Among 16 crystals that contain phosphorus, the search is for a crystal with a shear modulus of 22 GPa, allowing 4 GPa. Each candidate's shear modulus is computed in turn with PET-OMat-S in UPET.

The table below lists the candidates together with their mean nearest-neighbour distance, as obtained in earlier calculations.

```
candidate            mean nearest-neighbour distance (Å)
B4SbAsP2 (R3m)                                    2.0167
Ba2VPO6 (P4/mmm)                                  2.0412
Al2In3As4P (Cm)                                   2.5011
In5AsP3N (Cc)                                     2.4360
AlGa2Sb2P (I-4m2)                                 2.5665
AlInAsP (P3m1)                                    2.4561
Al6As4PN (Pmm2)                                   2.2612
B2PN (Cm)                                         1.6671
Al3GaIn4As4P4 (P1)                                2.4707
Ga2InAsP2 (Cc)                                    2.4396
Na6BiP (P-6m2)                                    2.9799
Ni2PI (P-6m2)                                     2.4554
Ga6As4PN (Pmm2)                                   2.2865
Ga2InP3 (I-4m2)                                   2.4259
Al4In2BiAs4P (P3m1)                               2.5225
In4Sb2AsP (P-42m)                                 2.6982
```

Earlier results for crystals that contain phosphorus show that those with a larger mean nearest-neighbour distance mostly have a lower shear modulus, and this guides the choice among the candidates.

Calculated first, In5AsP3N has a shear modulus of 31 GPa. Since the value is too high, the next candidate should have a larger mean nearest-neighbour distance. Al2In3As4P, with 2.5011 Å, gives 31 GPa. The result exceeds the target, and the search turns to a larger mean nearest-neighbour distance. The choice is AlGa2Sb2P, at 2.5665 Å, which yields 32 GPa. With AlGa2Sb2P, the value moved in the wrong direction, a reminder that the mean nearest-neighbour distance is only a rough guide. The search proceeds. With the value above the target, In4Sb2AsP is chosen for its larger mean nearest-neighbour distance of 2.6982 Å. Its result is 22 GPa. With this value close to 22 GPa, the search has found its crystal after four runs.